From a set of 11 films with (11-20) faces that contain sulfur, a crystal with an ionisation energy of 6.16 eV, allowing a deviation of 0.06 eV, is to be found. Each candidate is calculated individually in GPAW at the PBE+D3(BJ) level. The geometries are those obtained from an earlier relaxation with PBEsol. The following table lists the band gap of every candidate, as known from earlier calculations.

| candidate | crystal structure | film | band gap (eV) |
|---|---|---|---|
| Mg3ZnS4(11-20) | P-6m2 | 10.6 Å | 2.195 |
| CdZnS2(11-20) | P3m1 | 7.9 Å | 2.203 |
| NaBiS2(11-20) | R-3m | 6.0 Å | 0.519 |
| MgZn2CdS4(11-20) | P3m1 | 3.9 Å | 3.105 |
| BeCdSeS(11-20) | R3m | 7.7 Å | 2.368 |
| Zn2CdSe2S(11-20) | P3m1 | 10.1 Å | 1.743 |
| MgCdTeS(11-20) | P3m1 | 8.6 Å | 1.952 |
| LuCuS2(11-20) | P3m1 | 7.6 Å | 1.725 |
| ZnCdSeS(11-20) | R3m | 6.0 Å | 1.928 |
| MgHg2SeS2(11-20) | P3m1 | 8.4 Å | 1.310 |
| Cd2SeS(11-20) | R3m | 6.3 Å | 1.710 |

For films with (11-20) faces that contain sulfur, it is known from earlier results that a larger band gap is mostly accompanied by a higher ionisation energy. This trend is used to select the next candidate. A first calculation is made for MgZn2CdS4(11-20), yielding 6.33 eV. This result is above the target, so a crystal with a smaller band gap is taken next: CdZnS2(11-20), whose band gap is 2.203 eV. It gives 6.12 eV. This crystal is therefore accepted as the one looked for, and the search is concluded.